**Searching crystals of four elements for a wanted density**

Let's search 15 crystals of four elements for one whose density comes to 6.3 g/cm³, within 0.1 g/cm³, calculating one candidate at a time with Stillinger-Weber in LAMMPS. For every candidate, we already know the mean atomic mass, listed here:

```
candidate     structure  mean atomic mass (u)
Zn3HgSe2S2           Cm                    77
ZnHgSeS             R3m                    94
Cd4TeSeS2            Cm                    90
Cd2Hg3Te3Se2       Imm2                   137
ZnCd2Te2Se         Imm2                   104
ZnHgTeSe           P3m1                   118
Zn12Te10SeS          P1                    90
Cd3HgTe2S2         P3m1                   107
Zn2Cd3HgS6           Cm                    72
Cd4HgTe2Se3          Cm                   114
Zn2Cd4Se3S3          Pc                    76
Cd3Hg2Te4Se       I-4m2                   133
ZnCd3SeS3          Ima2                    72
Zn3Hg2SeS4         Imm2                    80
Zn7CdTe2S6         P3m1                    64
```

We can lean on earlier results here. For crystals of four elements, a higher mean atomic mass mostly comes with a higher density. The first candidate is ZnCd3SeS3, and it gives 4.9 g/cm³. Below the target. Next is Cd4HgTe2Se3, whose mean atomic mass is higher at 114 u, giving 6.3 g/cm³. So the search is over, since this crystal is the one being looked for.